**Which of the crystals that contain tin had the wanted band gap**

The goal was to find, among 14 crystals that contain tin, a crystal with a band gap of 5.62 eV, give or take 0.20 eV. Candidates were calculated one by one with HSE06@PBE in GPAW. The atomic positions and cells came from an earlier relaxation with PBEsol.

For each candidate, the mean atomic mass was known beforehand:

\begin{tabular}{lrr}
\hline
candidate & structure & mean atomic mass (u) \\
\hline
CaSnN2 & R-3m & 46.70 \\
Sn2CO6 & C222 & 38.38 \\
MgSnB2O6 & R-3 & 26.06 \\
Si7Sn & Cm & 39.41 \\
Zn4SiSnO8 & I-4 & 38.31 \\
MoSiSn & P3\_212 & 80.92 \\
Si7Ge4Sn & Cm & 50.49 \\
GeSn3O8 & P2/m & 46.40 \\
ZrHfGeSnO8 & Pmmm & 49.09 \\
GeSnC2 & Cm & 53.84 \\
Ca3Ga3Ge2SnH3 & R3 & 49.70 \\
Ba2GeSnF12 & C2/m & 43.37 \\
BaGe3SnO9 & P-6c2 & 44.14 \\
HfSnO3 & cubic perovskite & 69.04 \\
\hline
\end{tabular}

This rule held for crystals that contain tin in earlier results: those with a higher mean atomic mass mostly had a smaller band gap. It shaped the order of the search.

The calculation for CaSnN2, the first candidate, gave 1.15 eV. Too low, and the search moved to a lower mean atomic mass, choosing MgSnB2O6 (26.06 u), which gave 5.75 eV. The match was close enough to 5.62 eV, and the search among the crystals ended with this one.